This section searches 10 crystals that contain silver for one with a density of 7.260 g/cm³ to within 0.300 g/cm³, calculating the density of each candidate in turn with PET-OMAD-S in UPET. Each candidate is listed with its mean atomic mass, which is already known.

```
candidate    structure  mean atomic mass (u)
AgPtRh3            R3m                 122.3
BaSr3Ag8As8     I4/mmm                  93.1
NiAgAsCl           R3m                  69.2
SrAg2Ge2        I4/mmm                  89.7
AgCSN              R3m                  41.5
Ag2SbPS4          C2/m                  62.1
Ag3Au            Fm-3m                 130.1
AgSnAs        P4_2/mmc                 100.5
Lu4Ag2AuPt        R-3m                 163.5
CoAg2Sn         P4/nmm                  98.3
```

Among crystals that contain silver, a higher mean atomic mass mostly goes with a higher density, according to earlier results. The choice of the next candidate follows this trend.

Starting with Ag2SbPS4 gives 5.578 g/cm³.

Too low. Moving to a higher mean atomic mass, SrAg2Ge2 (89.7 u) is calculated next and gives 7.155 g/cm³.

This meets the target within the tolerance, and the search among the crystals ends here.